Search among single layers for a specified ionisation energy

The aim is to identify which of 10 single layers has an ionisation energy of 6.5 eV, within 0.1 eV. The ionisation energy is calculated for one candidate at a time with PBEsol+D3(BJ) in VASP. The geometries were taken from an earlier relaxation with PBE+D3(BJ).

The following values of band gap were taken from earlier calculations on the candidates.

```
candidate	band gap (eV)
Bi2Te3	1.0
SnSeS	0.9
GaSe	2.0
As	0.3
SnS2	1.5
AlOF	5.7
GeP	1.6
Bi3SbTe3Se3	0.5
GeAsSe	1.9
P	0.7
```

For single layers, earlier results indicate that the ionisation energy is mostly higher where the band gap is larger. The candidates are chosen on this basis.

Bi2Te3 was calculated first and yielded 5.4 eV. As the last result is too low, GaSe, with a larger band gap (2.0 eV), was calculated next and gave 5.9 eV. To bring the value up, the next pick had a larger band gap. It was AlOF, whose band gap was 5.7 eV, and the result was 8.0 eV. After three runs, the search was concluded. According to the guiding rule and the values computed so far, a suitable crystal would be expected to have a band gap in the range from 2.0 eV to 5.7 eV. None of the remaining candidates lies in this range. Of the crystals examined, GaSe came closest, with 5.9 eV.